This brief records a search among 13 crystals that contain titanium for a maximum zone-centre phonon frequency without LO shift of 760.2 cm⁻¹ (tolerance 20.0 cm⁻¹). Each candidate is calculated in turn with VASP at the PBE level.

Previous calculations give the following volumes per atom for the candidates.

```
candidate          structure  volume per atom (Å³)
Zr3TiN4               P4/mmm                  11.6
Ti2Ni           antifluorite                  16.6
TiO2                  P2_1/c                  10.0
ZrTiO4               P-42_1m                  11.9
TiAl2Mo               P4/mmm                  15.7
TiTaCoRu                P4mm                  14.7
MgTiO3      cubic perovskite                  11.3
BaSrTiSnO6              Pmmm                  13.4
CaTiO3                  Amm2                  12.0
Ba2TiSnO6               Amm2                  14.2
TiAgRuW                 P4mm                  16.2
La2MgTiO6                R-3                  12.4
Ti2AlCu                 Pmmm                  15.3
```

The selection is guided by a trend seen in earlier results for crystals that contain titanium: those with a larger volume per atom tend to have a lower maximum zone-centre phonon frequency without LO shift.

The first result, for TiTaCoRu, is 289.3 cm⁻¹. Since the value falls short of the target, the next candidate has a smaller volume per atom. This is TiO2 (10.0 Å³), which yields 759.5 cm⁻¹. This is the crystal that was sought, and the search ends here.